At what share of Se replaced by Te does the density of CdSe (zinc blende) come to 5.60 g/cm³, within 0.01 g/cm³? This is settled by calculations with VASP 6.6.1 using r2SCAN. It should be kept in mind that the available settings are limited to 0, 25, 50, 75 and 100 %.

Starting at 25 %, one obtains 5.55 g/cm³. This value is too low, and since a single run cannot show which direction to take, a second run is made at 0 %, giving 5.50 g/cm³. The last two results, joined by a straight line, point to a setting of about 50 %. The nearest one, 50 %, gives 5.60 g/cm³. As this result falls within the tolerance around the target of 5.60 g/cm³, the search stopped at this point.